The density of Cs2PbO3 (Cmcm) as a function of biaxial strain in the (001) plane

The task is to find the biaxial strain in the (001) plane that brings the density of Cs2PbO3 (Cmcm) to 6.16 g/cm³ within 0.02 g/cm³. To this end, calculations were performed with MACE-MPA-0+D3(BJ) in MACE 0.3.16. Runs are possible at 0, +1, +2 and +3 % and at no other settings.

The initial run was made at 0 % and produced 6.36 g/cm³. Because stretching a crystal usually lowers its density, a value that is too high indicates which side of the range to pursue. The run at +1 % was chosen on that basis and yields 6.26 g/cm³.

A linear estimate from the last two results places the target at about +2.0 %. The run was made at +2 %, the closest setting available, and yielded 6.16 g/cm³. This value agrees with the target of 6.16 g/cm³ within the tolerance, and the search ends here.